Calculations with r2SCAN in VASP are used to find the thickness of a film with (11-20) faces at which the mean nearest-neighbour distance of CoPtO2 (R-3m) comes to 1.8831 Å, within 0.0009 Å. Calculations can be run only at the settings 4.2, 5.6, 7 and 8.4 Å, so the answer has to be taken from among these values.

At 5.6 Å, the first run yields 1.8849 Å.

With the result too high and only one point so far, a second run at 7 Å is needed. It yields 1.9044 Å.

The change went the wrong way. A run at 4.2 Å, on the other side, follows and gives 1.8827 Å.

The target, 1.8831 Å, is reached within the tolerance, so the search ends.

The table below lists every run described above, in the order in which it was made.

| thickness (Å) | mean nearest-neighbour distance (Å) |
|---|---|
| 5.6 | 1.8849 |
| 7 | 1.9044 |
| 4.2 | 1.8827 |